This section searches 14 crystals of space group R3 for one with a band gap of 1.156 eV within 0.200 eV. Each candidate's band gap is calculated in turn with GLLB-SC, using GPAW. Note on method: the structures were relaxed with PBEsol ahead of, and independently of, the calculations reported here.

The candidates, with their previously known mean atomic masses, are these:

| candidate | mean atomic mass (u) |
|---|---|
| Zn6TeSeS4 | 60.59 |
| AlIn3O6 | 46.74 |
| Sc2GaInSe6 | 74.83 |
| Zn2SiSnO6 | 37.35 |
| Mg6TeSeS4 | 40.05 |
| Al2Se3 | 58.18 |
| MgHf2CdO6 | 58.97 |
| LiTi2BiO6 | 40.76 |
| Cu6Hg3As4S12 | 66.70 |
| AlGa2InO6 | 37.72 |
| AlInO3 | 37.96 |
| Cd6TeSeS4 | 84.11 |
| Hf3Sn3N8 | 71.69 |
| Al2GaInO6 | 33.45 |

Previous results show a tendency, within crystals of space group R3, for a higher mean atomic mass to go with a smaller band gap. This informs the order in which candidates are examined.

The first candidate is Al2GaInO6, whose band gap comes out at 5.463 eV.

With the value above the target, a candidate with a higher mean atomic mass is needed, and Sc2GaInSe6 (74.83 u) gives 1.099 eV.

This crystal is therefore the one being looked for.